The task is to find the pressure at which the lattice parameter b of ZrWSi2 (Pmmm) reaches 3.8880 Å, within 0.0010 Å. We answer it with r2SCAN calculations in VASP 6.6.1. Calculations are available only at 0, 3, 6 and 9 GPa, so the answer has to be chosen from among these settings.

A first calculation at 0 GPa yields 3.8954 Å. As the value we have is too high, we use the fact that pressure usually shortens the lattice parameters to decide where to go next. This points to 6 GPa, for which the calculation gives 3.8802 Å. A linear estimate based on the last two runs gives about 2.9 GPa. The nearest possible setting, 3 GPa, yields 3.8879 Å. This meets the target of 3.8880 Å within the tolerance, which ends the search.